Using LDA+U in VASP 6.6.1, we search for the strain along [001] under uniaxial stress at which the minimum direct gap of W2MoO9 (Cmmm) comes to 0.572 eV, allowing a deviation of 0.008 eV. The geometries rest on PBE, with which we relax each crystal before the calculations reported here. The calculations cover only the settings -1.5, 0, +1.5 and +3 %.

At +1.5 %, the starting point, the calculation yields 0.473 eV.
This value is too low, and one run does not tell us which way to go, so we add a second run at −1.5 %. It gives 0.574 eV.
The result is close enough to the target of 0.572 eV, so no further run is needed.
An interpolation between the runs puts the exact value of 0.572 eV near −1.44 %.